The task is to find, among 17 crystals that contain aluminium, one with a minimum direct gap of 2.358 eV ± 0.100 eV. The candidates are calculated one after another with PBEsol in VASP 6.6.1.

Earlier calculations give the following values of volume per atom for the candidates.

```
candidate          volume per atom (Å³)
Al6As5P (Cm)                     22.484
Al4SbAs3 (I-42m)                 24.408
MgHfAl2O6 (R32)                   9.344
Al3GaAs3P (Pm)                   22.214
GaAl3As4 (P3m1)                  22.872
Mg2NbAlO6 (Fm-3m)                10.796
AlHgNO (Pmma)                    15.848
AlB4P5 (Cm)                      13.069
Al2GaSb2P (Cm)                   25.804
Y2ScAl3N6 (P3m1)                 13.373
Al3BN4 (P3m1)                     9.373
Al5GaN6 (R3)                     10.612
ScAlGa2In2N6 (Cm)                12.952
YAl2GaO6 (Pm)                    11.242
Sc3Al2InN6 (Pmm2)                10.547
InAlSb2 (Pmn2_1)                 31.783
RbKAl2H8 (Cmmm)                  11.838
```

For crystals that contain aluminium, earlier results suggest that a larger volume per atom usually comes with a smaller minimum direct gap, so the choice follows that trend. We start with Al3GaAs3P, which gives 1.233 eV. The last value is too low. Choosing a smaller volume per atom leads to AlHgNO, with a volume per atom of 15.848 Å³, which gives 1.933 eV. Joining the last two results by a straight line gives a volume per atom of about 11.983 Å³ for the target. Among those left, RbKAl2H8 is closest, at 11.838 Å³, and it gives 2.333 eV. This crystal is the one sought, and the search ends.